For Cd2TeSe (R3m), the share of Te replaced by S giving a mean nearest-neighbour distance of 2.679 Å, to within 0.006 Å, was sought through a series of calculations with PBEsol in VASP. Only the settings 0, 33.3, 66.7 and 100 % were open to calculation.

A first calculation at 33.3 % yielded 2.621 Å. With the result too low and no direction yet known, the next run was placed at 100 %. It gave 2.553 Å. With the change in the wrong direction, the search went to the other side, to 0 %. The result was 2.681 Å. This lay within the tolerance, and no further settings were tried. Interpolation between the runs placed the exact value of 2.679 Å at roughly 1.1 %.